**Finding the biaxial strain in the (001) plane that gives CuAuSn8 (C222) a wanted strain normal to the plane**

Question: what biaxial strain in the (001) plane gives CuAuSn8 (C222) a strain normal to the plane of −0.879 %, within 0.080 %? Runs at several settings with optB88-vdW in VASP 6.6.1 answer it. The available settings are -1, -0.5, +0.5 and +1 %. Runs at other values are not possible.

At −0.5 % the result is 0.408 %. So far the result is too high. From physics we know that a crystal that is stretched in a plane usually gets thinner across it. Following that, the next run is at +0.5 %, which gives −0.419 %. The linear estimate from the last two runs is about +1.06 %. The nearest setting that can be used is +1 %. It gives −0.839 %. This is within the tolerance, so the search stops here.